In this part we want to find which of 12 crystals that contain magnesium has a maximum zone-centre phonon frequency without LO shift of 513.4 cm⁻¹, within 20.0 cm⁻¹. The maximum zone-centre phonon frequency without LO shift is calculated for one candidate at a time with r2SCAN+D3(BJ) in the unnamed plane-wave code.

For each candidate, the volume per atom is known from previous calculations:

| candidate | structure | volume per atom (Å³) |
|---|---|---|
| MgAl2Se4 | R-3m | 23.84 |
| MgHfO3 | R-3 | 11.35 |
| La2MgTiO6 | R-3 | 12.01 |
| MgZnO2 | Pmc2_1 | 11.67 |
| Mg2SiGeN4 | I-4 | 11.00 |
| MgP2O6 | C2/m | 10.95 |
| MgGeN2 | P3m1 | 11.79 |
| Mg2SiO4 | P-3m1 | 10.28 |
| MgS | P6_3mc | 22.34 |
| MgSc2Se4 | R-3m | 27.23 |
| MgCu2SiS4 | I-42m | 18.27 |
| Mg2HfSiO6 | R3 | 9.83 |

Among crystals that contain magnesium, earlier results show that a lower maximum zone-centre phonon frequency without LO shift is mostly found where the volume per atom is larger. This guided our choice. First we calculated MgAl2Se4: 482.9 cm⁻¹. Since this is too low, the next candidate should have a smaller volume per atom. We chose MgS (22.34 Å³) and got 426.0 cm⁻¹. Against our rule of thumb, MgS ends up further from the target. This shows that the volume per atom is not the only thing that counts, so we continued the search. Since that is too low, MgCu2SiS4 is run next for its smaller volume per atom (18.27 Å³). It gives 512.4 cm⁻¹. This matches 513.4 cm⁻¹ within the tolerance, so the search is over.